**Share of Sn replaced by Ge and the volume per atom of Sn4SeS7 (P3m1)**

The share of Sn replaced by Ge is varied until the calculated volume per atom of Sn4SeS7 (P3m1) comes within 0.2 Å³ of 21.1 Å³. All runs use PBE+D3(BJ) in GPAW. Results may be obtained at 0, 25, 50, 75 and 100 %, but not at intermediate or other settings.

The first run, at 100 %, gives 19.7 Å³. The value from the first run was too low, and that run already used an extreme setting. So the search can only go one way. 75 % comes next and gives 20.4 Å³. The straight line through the two most recent points crosses the target at about 50 %. A run at 50 %, the nearest available setting, gives 21.2 Å³. As this is within the tolerance of the target value, no further runs were made. The search required three runs.